**Finding a crystal with a chosen minimum direct gap among crystals of space group P3m1**

For a set of 14 crystals of space group P3m1, the task is to find one with a minimum direct gap of 1.9 eV, within 0.1 eV. Candidates are calculated one by one with LDA (VWN) in FLEUR. The crystal structures had been relaxed with PBEsol before these calculations.

The mean atomic mass is already known for each candidate and is listed in the table below.

```
candidate,mean atomic mass (u)
YGaN2,46.7
Al3SbAs2,58.8
AlGaInP3,50.7
Sc3Al2InN6,32.3
YScN2,40.5
HgPtS2,114.9
MgCdHgS3,72.2
ZnSiN2,30.4
ZnCd2HgS4,77.4
ZnCd2S3,64.4
Al2BN3,17.8
Cd4Te3Se,113.9
Zn6SeS5,52.6
MgCd2S3,57.6
```

The next candidate was chosen using a trend from earlier results for crystals of space group P3m1: a higher mean atomic mass mostly goes with a smaller minimum direct gap.

The first calculation, for Al2BN3, gives 4.0 eV.

Too high, so a crystal with a higher mean atomic mass is tried: ZnCd2HgS4, at 77.4 u, which gives 0.5 eV.

A straight line through the last two results suggests a mean atomic mass near 53.6 u. Of those remaining, Zn6SeS5 (52.6 u) is closest, and it gives 1.5 eV.

A straight line through the last two results puts the target at a mean atomic mass of about 42.7 u. Of the remaining candidates, YScN2 comes nearest (40.5 u), and it gives 1.8 eV.

The result matches the target of 1.9 eV within the tolerance, so this crystal is the one sought.